Task: among 17 crystals that contain tantalum, identify one whose volume per atom is 15.8 Å³ to within 0.3 Å³. The volume per atom is obtained with r2SCAN calculations in VASP, one crystal at a time.

The candidates are listed below with their mean atomic mass, which is known beforehand.

```
candidate       structure  mean atomic mass (u)
ZrTaSi2            P4/mmm                    82
TaNb5O15               P1                    42
Ta5W2C7              R-3m                    97
Ta3WC4               Pmmm                    97
TaNbWP3              Amm2                    92
ZrTi2TaN4            C2/m                    53
TaSi2              P6_422                    79
LaY2TaO7             Cmcm                    55
TaIrSi       half-Heusler                   134
TiTaSi             P3_212                    86
ZrTaAlC             P-3m1                    78
Ta2MoSi6             C222                    70
Ta5Ag3               C2/m                   154
TaNbW2               Pmmm                   160
Ta2AsP                 Cm                   117
TaNb2Al7Ni2            Cm                    56
TaWSi2Ge2            F222                    94
```

Earlier results for crystals that contain tantalum show that those with a higher mean atomic mass mostly have a larger volume per atom. This guides the choice.

First, LaY2TaO7: 13.7 Å³.

The result is too low, so a crystal with a higher mean atomic mass comes next: TiTaSi, with a mean atomic mass of 86 u. It gives 15.9 Å³.

That matches the target within the tolerance, and the search is complete after two runs.